Which biaxial strain in the (100) plane gives BaSr2Ti3O9 (P4/mmm) a band gap of 2.124 eV, within 0.007 eV, is the question here, and calculations with LDA+U in SIESTA 5.4.2 settle it. We restrict the runs to 0, +1, +2 and +3 %, and no intermediate settings are computed.

We begin at +3 % and obtain 1.984 eV. With the first run at the edge of the range and its value too low, every remaining candidate lies on one side. The search turns to +1 % and obtains 2.078 eV. Drawing a straight line through the two latest results puts the target near 0.0 %. At 0 %, the closest setting on offer, the result is 2.124 eV. This is within the tolerance of the target value, so the search ends.

The following table collects each run in turn, from first to last.

```
strain (%),band gap (eV)
3,1.984
1,2.078
0,2.124
```